**Which of the films with (11-20) faces has the wanted electron affinity**

We have 12 films with (11-20) faces and want one whose electron affinity is 3.1 eV, plus or minus 0.1 eV. One candidate at a time, we calculate it with PBEsol in Quantum ESPRESSO.

Earlier calculations give us the band gap for each candidate. They are collected here:

| candidate | crystal structure | film | band gap (eV) |
|---|---|---|---|
| AlGa2N3(11-20) | P3m1 | 7.9 Å | 1.73 |
| GaBN2(11-20) | P3m1 | 8.6 Å | 2.15 |
| GaInBAs3(11-20) | P3m1 | 7.8 Å | 0.71 |
| Be3Si3AsP5(11-20) | – | 11 Å, As at the surface | 0.17 |
| MgCd2O3(11-20) | P3m1 | 5.1 Å | 1.19 |
| AlGaAsN(11-20) | R3m | 7.1 Å | 0.42 |
| TaCuO3(11-20) | R-3c | 5.2 Å | 2.03 |
| CaLiAlF6(11-20) | P312 | 10.0 Å | 6.34 |
| InTlS2(11-20) | P6_3/mmc | 7.7 Å | 1.39 |
| Si7C(11-20) | P3m1 | 7.3 Å | 0.41 |
| Pb5Te2Se2S(11-20) | R3m | 6.6 Å | 0.51 |
| Pb5Te4Se(11-20) | R-3m | 4.5 Å | 1.11 |

We can lean on what is known for films with (11-20) faces. There, those with a larger band gap have mostly shown a smaller electron affinity, and this guides the choice.

Let's begin with MgCd2O3(11-20). Its electron affinity is 4.3 eV.

The result is above the target, so we pick a crystal with a larger band gap, namely GaBN2(11-20) at 2.15 eV, and get 3.1 eV.

That meets the target of 3.1 eV within the tolerance, so this crystal is the answer. The search took two runs.